For a set of 10 crystals of space group C2/m that contain iridium, the task is to find one with a density of states near the Fermi level of 0.444 states/eV per atom, within 0.040 states/eV per atom. Candidates are calculated one by one with PBEsol in VASP.

For each candidate, the volume per atom was already available from earlier calculations:

```
candidate  volume per atom (Å³)
Au3Pd2Ir                 15.624
Mn2CoIr                  11.288
IrGe                     15.888
Co5NiIr2                 11.474
Al4Ir3                   16.756
IrTe2                    23.586
Al3Cu3Ir2                13.021
IrRu                     13.698
Cu2AgIr                  13.591
CoIr                     12.199
```

The choice was guided by earlier results for crystals of space group C2/m that contain iridium, among which those with a larger volume per atom mostly have a lower density of states near the Fermi level. For the first candidate, Cu2AgIr, the result is 0.665 states/eV per atom. The value lies above the target. The next candidate, Au3Pd2Ir, has a larger volume per atom of 15.624 Å³ and gives 0.930 states/eV per atom. Contrary to the rule of thumb, the result for Au3Pd2Ir is further from the target. This means the volume per atom is not all that counts, and another candidate is needed. Since the value is too high, the next candidate is Al4Ir3, with a larger volume per atom of 16.756 Å³. Its result is 0.436 states/eV per atom. This is within the tolerance, and the search ended after three runs with this crystal.